This page tracks a search for the pressure that brings the density of Ba2VBiN4 (P4mm) to 7.36 g/cm³ within 0.05 g/cm³, with each run done in VASP 6.6.1 at the r2SCAN level. The settings open to us are 0, 4, 8 and 16 GPa, and no runs are possible in between.

The first run, at 0 GPa, gives 6.79 g/cm³.

Our current value is too low. Physics points the way here: pressure raises the density. Following that, we moved to 8 GPa and obtained 7.34 g/cm³.

This meets the tolerance, and the search is finished.